The search covers 11 films with (110) faces that contain nitrogen. The goal is an ionisation energy of 3.872 eV, within 0.200 eV. Each candidate is calculated in turn with HSE06@PBE in GPAW. The structures were relaxed with PBE before these calculations. The table below gives the band gap of each candidate, taken from earlier calculations.

| candidate | crystal structure | film | band gap (eV) |
|---|---|---|---|
| LiNO2(110) | Imm2 | 13.9 Å | 4.019 |
| BN(110) | zinc blende | 3.8 Å | 1.930 |
| LiZnN(110) | – | 10 Å, Li at the surface | 1.487 |
| MgSiN2(110) | I-42d | 4.9 Å | 3.197 |
| Ca3BN3(110) | P4/mmm | 7.6 Å | 1.857 |
| LiPN2(110) | I-42d | 6.4 Å | 4.468 |
| Ge2N2O(110) | Imm2 | 11.8 Å | 2.915 |
| LiSi2N3(110) | Cmc2_1 | 4.6 Å | 4.495 |
| Al2Ga3N5(110) | – | 8 Å, Al at the surface | 2.665 |
| NbN(110) | I4_1md | 7.2 Å | 0.451 |
| Al2B5N7(110) | – | 9 Å, Al at the surface | 1.391 |

Among films with (110) faces that contain nitrogen, those with a larger band gap mostly have a higher ionisation energy. Earlier results show this. The search uses it. LiNO2(110) goes first and gives 7.564 eV. The value is too high. So the next pick is LiZnN(110), whose band gap is smaller, at 1.487 eV. It gives 4.654 eV. The linear estimate from the last two results is a band gap of about 0.807 eV. Among the remaining candidates, NbN(110) is nearest, with 0.451 eV. The result is 2.802 eV. By a straight line through the last two results, the target lies near a band gap of 1.050 eV. Al2B5N7(110) comes closest among the rest (1.391 eV) and gives 3.785 eV. Its value meets the target of 3.872 eV. This is the crystal that was looked for.